The question addressed here was at which strain along [001] under uniaxial stress the minimum direct gap of Rb2Mg2BiSb (P4mm) would equal 1.08 eV to within 0.01 eV. It was answered with r2SCAN+rVV10 calculations in VASP. Prior to these calculations, the structures were relaxed with PBE. The grid of settings comprised -2, -1, 0, +1 and +2 % only.

At 0 %, the initial calculation yielded 1.13 eV.

The result exceeded the target. With only one point available, the direction of change was unknown, and a further run at -1 % gave 1.18 eV.

The straight line through the previous two runs crossed the target at about +1.0 %. At +1 %, the setting nearest to this, the value was 1.08 eV.

This agreed with the target of 1.08 eV within the tolerance, and no more runs were needed after three runs.